Target: a band gap of 3.5 eV ± 0.1 eV, sought among 8 crystals of four elements. Each candidate is a separate HSE06 calculation in VASP. The crystal structures had been relaxed beforehand with PBE, not with the method used for these calculations. Known values of mean atomic mass for all candidates:

```json
[
  {"candidate": "ScGaIn2O6 (P-6m2)", "mean atomic mass (u)": 44.0},
  {"candidate": "MgCdGe2As4 (I-4)", "mean atomic mass (u)": 72.7},
  {"candidate": "Al6SbAs3P2 (Cm)", "mean atomic mass (u)": 47.5},
  {"candidate": "NaCuHgI4 (P222)", "mean atomic mass (u)": 113.5},
  {"candidate": "Mg3Cd3Se2S4 (P3m1)", "mean atomic mass (u)": 58.0},
  {"candidate": "TiTaAlO6 (P4_2nm)", "mean atomic mass (u)": 39.1},
  {"candidate": "ZrHfTi2O8 (I-4)", "mean atomic mass (u)": 41.1},
  {"candidate": "CdHg3SeS3 (Amm2)", "mean atomic mass (u)": 111.2}
]
```

Among crystals of four elements, a higher mean atomic mass has mostly gone with a smaller band gap in earlier results. The search used this as a guide.

The search begins with Al6SbAs3P2, whose band gap comes out at 2.1 eV. The value is below the target, so TiTaAlO6 is chosen for its lower mean atomic mass of 39.1 u. Its result is 3.5 eV. As this is close enough to the target of 3.5 eV, no further crystals were examined.